**Candidates among films that contain zinc for a required ionisation energy**

The task is to find, among 9 films that contain zinc, one whose ionisation energy equals 5.240 eV within 0.080 eV. Each candidate is calculated in turn with VASP at the PBEsol level.

For each candidate, the mean nearest-neighbour distance from earlier calculations is given in the table below.

| candidate | crystal structure | film | mean nearest-neighbour distance (Å) |
|---|---|---|---|
| ZnCdSeS(11-20) | P3m1 | 4.0 Å | 2.331 |
| MgZnCd2S4(010) | Cm | 4.0 Å | 2.331 |
| ZnCd4Te5(11-20) | R3m | 9.1 Å | 2.719 |
| Zn4CdTe2Se3(11-20) | R3m | 6.2 Å | 2.479 |
| MgZn2Te2Se(100) | Imm2 | 6.4 Å | 2.530 |
| Zn5Te4Se(11-20) | R3m | 6.4 Å | 2.531 |
| Zn5Si5Se2C5S3(11-20) | – | 8 Å, Se at the surface | 1.981 |
| SrZn2Sb2(10-11) | P-3m1 | 10.4 Å | 2.763 |
| CaZnCdSb2(11-20) | P3m1 | 6.8 Å | 2.777 |

Earlier results for films that contain zinc show that a larger mean nearest-neighbour distance mostly goes with a lower ionisation energy. This is used to guide the choice of candidates.

The search is begun with SrZn2Sb2(10-11), for which 4.176 eV is obtained.

The value falls short of the target. Next, Zn4CdTe2Se3(11-20) is chosen for its smaller mean nearest-neighbour distance (2.479 Å), and 5.495 eV is obtained.

By a straight line through the last two points, the target lies near a mean nearest-neighbour distance of 2.534 Å. Zn5Te4Se(11-20), with 2.531 Å, comes closest and gives 5.292 eV.

The search is ended here, since this crystal is the one sought. It was found after three runs.